### Tuning the mean nearest-neighbour distance of TiN (rock salt) by thickness of a film with (001) faces

At which thickness of a film with (001) faces does the mean nearest-neighbour distance of TiN (rock salt) come to 2.090 Å? The tolerance is 0.001 Å. Runs are done with MEAM in LAMMPS. The choice is limited to 6.3, 10.5, 14.7 and 18.9 Å. Runs at other settings are not possible.

At 6.3 Å, the first calculation gives 2.076 Å.

Run one was at an extreme setting. The value was below the target. Only one direction is left to search. 14.7 Å was tried next. Result: 2.090 Å. This is close enough. The search is complete after two runs.